Target: a band gap of 1.35 eV, within 0.06 eV. Candidates: 12 crystals that contain gallium. Each is calculated in turn with PBEsol in VASP.

Known mean atomic mass for each candidate:

| candidate | mean atomic mass (u) |
|---|---|
| Ga2AsP (I-42d) | 61.3 |
| Zn3AlGa2In3O12 (Cm) | 42.8 |
| Ga2BN3 (R3) | 32.0 |
| ZrHf5AlGaN2 (Cm) | 110.8 |
| AlGaAsN (Pmc2_1) | 46.4 |
| Ga2InB2P5 (I-4m2) | 43.1 |
| Ga3CuAsPTe2 (I2_12_12_1) | 79.2 |
| AlGa5As3P3 (Cm) | 57.8 |
| Y6ScGaN8 (P2/m) | 47.5 |
| YGaCu2S4 (I-4) | 51.7 |
| Ce3Ga (Cu3Au type) | 122.5 |
| GaSbAsP (P3m1) | 74.3 |

For crystals that contain gallium, earlier results indicate that the band gap is mostly smaller where the mean atomic mass is higher. The search uses this to decide which candidate to try.

1. The first candidate is Ce3Ga. Its band gap is 0.00 eV.
2. This is too low. The next candidate is GaSbAsP, whose mean atomic mass is lower, at 74.3 u. It gives 0.00 eV.
3. Below the target. A lower mean atomic mass is needed, so Ga2BN3 comes next, with 32.0 u. Its result is 2.58 eV.
4. A straight line through the last two results puts the target at a mean atomic mass of about 52.2 u. Of the candidates left, YGaCu2S4 comes nearest, with 51.7 u. It gives 1.41 eV.

This crystal meets the target. Done.